Task: among 10 films with (11-20) faces, find one with a surface energy of 0.4 J/m², within 0.1 J/m². The surface energy is calculated one candidate at a time with PET-MAD-S 1.6 in UPET.

The mean nearest-neighbour distance of every candidate is known from earlier calculations and listed below.

```
candidate	crystal structure	film	mean nearest-neighbour distance (Å)
TiW2CN2(11-20)	P-6m2	5.7 Å	2.0554
AlIn2Sb3(11-20)	P3m1	4.5 Å	2.7070
CuAuSn2(11-20)	P-3m1	6.3 Å	2.6486
RuMo(11-20)	WC type	6.9 Å	2.6120
SiGe2Pb(11-20)	R3m	4.2 Å	2.4465
Y4CdAs4S(11-20)	R3m	6.8 Å	2.6646
ZnS(11-20)	R3m	5.7 Å	2.2686
HgZnTe2(11-20)	R3m	4.5 Å	2.6301
VN(11-20)	P6_3/mmc	4.1 Å	1.9365
TiCu(11-20)	WC type	4.1 Å	2.5764
```

In earlier results on films with (11-20) faces, mean nearest-neighbour distances and surface energies mostly move in opposite directions: a larger mean nearest-neighbour distance, a lower surface energy. That guides the choice.

A first run on SiGe2Pb(11-20) returns a surface energy of 0.7 J/m².

Above target, so RuMo(11-20) is chosen for its larger mean nearest-neighbour distance of 2.6120 Å. It yields 2.9 J/m².

Mean nearest-neighbour distance pointed one way, but the result for RuMo(11-20) went the other. The rule of thumb has limits. To bring the value down, the next candidate has a larger mean nearest-neighbour distance: AlIn2Sb3(11-20) (2.7070 Å). It returns 0.4 J/m².

Done in three runs: this crystal is the one that was looked for.